The task is to find which of 10 crystals that contain carbon has a minimum optical phonon frequency of 95 cm⁻¹, within 5 cm⁻¹. Single-candidate runs with PBEsol in VASP are used.

The bulk modulus of each candidate, known from earlier calculations, is listed below.

| candidate | structure | bulk modulus (GPa) |
|---|---|---|
| TaNb2CN2 | Amm2 | 328 |
| RbSrCO3F | P-6m2 | 49 |
| VWC2 | Pmm2 | 346 |
| GeCO4 | I-4 | 61 |
| HfNbC2 | P4/mmm | 288 |
| SrAl2C2 | P-3m1 | 121 |
| Ta2C | CdI2 type | 274 |
| CsAlC2O6 | R-3 | 64 |
| CaCdC2O6 | R-3 | 91 |
| ZrSi4C5 | I-4 | 200 |

In earlier results for crystals that contain carbon, bulk modulus and minimum optical phonon frequency mostly rise together, with a higher bulk modulus corresponding to a higher minimum optical phonon frequency. Candidates are chosen accordingly.

First, RbSrCO3F is calculated, giving 85 cm⁻¹. The result is too low. CsAlC2O6, with a higher bulk modulus of 64 GPa, follows and gives 72 cm⁻¹. With CsAlC2O6, the result moved away from the target instead of toward it. The bulk modulus alone does not decide, and the search is continued. Since the result falls short of the target, the search turns to SrAl2C2, whose bulk modulus is higher, at 121 GPa. Its result is 143 cm⁻¹. From the last two results, a linear estimate places the target at a bulk modulus of about 82 GPa. The candidate nearest to this is CaCdC2O6, with a bulk modulus of 91 GPa. It gives 94 cm⁻¹. This meets the target within the tolerance, and the search among the crystals ends here.